The minimum direct gap of PbS (rock salt) as a function of strain along [001] under uniaxial stress: work so far

At which strain along [001] under uniaxial stress does PbS (rock salt) reach a minimum direct gap of 0.55 eV, within 0.01 eV? We settle this with G0W0@PBE calculations done in ABINIT. Before these calculations, the structures had already been relaxed with PBEsol. The setup allows runs at -1.2, 0, +1.2 and +2.4 % only, and nothing in between.

The first run, at 0 %, gives 0.60 eV. That is too high, and one run does not tell us which way to go, so we made a second run at +2.4 %. It gives 0.67 eV. From a linear estimate through the last two points, the target lies near −1.7 %. We ran the closest available setting, −1.2 %, and obtained 0.54 eV. The value is within the tolerance, and we stopped the search at this point, after three runs in total.